Using r2SCAN in GPAW, I compute the minimum direct gap of one candidate after another among 14 crystals that contain indium until one is at 0.42 eV to within 0.10 eV. The structures are not relaxed at this level. I took them from a PBEsol relaxation done beforehand. The mean atomic mass is already known for every candidate and is listed below.

```
candidate  structure  mean atomic mass (u)
YSc3InN5          Cm                  40.9
Al5InN6         P3m1                  27.8
YIn2N3          Immm                  60.1
YGa4InN6          Cm                  47.2
AlInO3           R3c                  38.0
InBP2          P-4m2                  46.9
In3As2P         P3m1                  87.5
CuInS2         I-42d                  60.6
ScInCu2O4       C2/m                  43.9
YGa2InN4       P-42m                  49.9
Ga2In3N5        C2/m                  55.4
GaInP2          P3m1                  61.6
Y3Sc2InN6       P2/m                  46.3
TaInO4         P-4m2                  60.0
```

Earlier results for crystals that contain indium show that those with a higher mean atomic mass mostly have a smaller minimum direct gap. I use this to choose the next candidate. The first candidate is YSc3InN5, and its minimum direct gap comes out as 1.63 eV. To bring the value down I chose TaInO4, whose mean atomic mass of 60.0 u is higher. Its result is 3.56 eV. The rule of thumb fails for TaInO4: the result moved away from the target. There is more to it than the mean atomic mass. To bring the value down I chose In3As2P, whose mean atomic mass of 87.5 u is higher. Its result is 0.37 eV. This is within tolerance, so the search ends here after three runs.